**Finding the thickness of a film with (110) faces that gives InN (zinc blende) a target electron affinity**

The target here is an electron affinity of 4.79 eV for InN (zinc blende), accepted within 0.01 eV. Runs at different values of the thickness of a film with (110) faces are calculated with PBEsol in Quantum ESPRESSO until one meets it. Calculations are possible at 5.3, 7.1, 8.8 and 10.6 Å. Settings in between these values are not covered.

Starting at 7.1 Å, the calculation returns 4.69 eV. The result lies below the target. With only one run, the direction is not yet known, so the next run is placed at 5.3 Å. It gives 4.60 eV. The last step went the wrong way, so the next run is at 8.8 Å, on the other side. It gives 4.80 eV. This value matches 4.79 eV within the tolerance, which ends the search.